How the biaxial strain in the (0001) plane sets the mean nearest-neighbour distance of ZrPCl (P3m1)

At what biaxial strain in the (0001) plane does the mean nearest-neighbour distance of ZrPCl (P3m1) reach 2.5636 Å, to within 0.0010 Å? Calculations with PBE+D3(BJ) in VASP 6.6.1 answer the question. The choice is limited, as the calculations can be carried out only at -1.6, -0.8, 0, +0.8 and +1.6 %.

The first run, at 0 %, gives 2.5750 Å. At this point the value is too high. It is well established that stretching a crystal usually moves its atoms apart, so -0.8 % is the sensible next step. It gives 2.5692 Å.

The linear estimate from the two latest runs is about -1.57 %. Running at -1.6 %, the nearest possible setting, gives 2.5636 Å. That lies within the tolerance, and no further runs are needed.

The full sequence of calculations, as described above, is set out in the table below.

| strain (%) | mean nearest-neighbour distance (Å) |
|---|---|
| 0 | 2.5750 |
| -0.8 | 2.5692 |
| -1.6 | 2.5636 |